The question was which of 10 crystals of four elements reaches a density of 10.887 g/cm³ within 0.300 g/cm³, and we answered it by calculating one candidate at a time with PBEsol in VASP. The candidates and their known mean atomic mass are as follows.

| candidate | mean atomic mass (u) |
|---|---|
| MgIn2GeN4 (I-4) | 48 |
| TiCu2AgW (I4mm) | 93 |
| HfTaAlC (P-3m1) | 100 |
| Zr2CoNiO6 (R3) | 40 |
| Na2TiMoO6 (R3) | 29 |
| Be3Cd3Se5S (P3m1) | 66 |
| Ga2In3AsN4 (Imm2) | 61 |
| CaMgAgN (F-43m) | 47 |
| FeSnBi2O6 (R3) | 69 |
| LaGdAs2O8 (I-4m2) | 48 |

The choice is guided by earlier results for crystals of four elements, in which a higher mean atomic mass mostly came with a higher density.

We started with MgIn2GeN4, which gives 5.885 g/cm³.

This is too low, so we turned to a crystal with a higher mean atomic mass: TiCu2AgW, whose mean atomic mass is 93 u, gives 10.941 g/cm³.

The result falls within the tolerance, so this is the crystal the search was looking for.